# Choice of the biaxial strain in the (010) plane for a wanted effective hole mass in VReMo2S8 (Imm2)

For VReMo2S8 (Imm2), an effective hole mass of 1.063 mₑ is wanted, within 0.010 mₑ. The biaxial strain in the (010) plane that gives it is found from optB88-vdW calculations in CP2K. The crystal structures were relaxed beforehand with r2SCAN+D3(BJ). This is a different method. Runs are possible only at -2.4, -1.2, 0 and +1.2 %.

First, +1.2 % is tried. It gives 0.805 mₑ. Too low a value was returned by the first run. That run had been made at an extreme setting. For this reason the remaining candidates all lie on one side, and -1.2 % is taken next. The result is 0.952 mₑ. From a linear estimate, the target is expected near -3.0 %. So -2.4 % is used, as the closest setting. The result is 1.058 mₑ. The result is close enough to 1.063 mₑ, and the search is complete.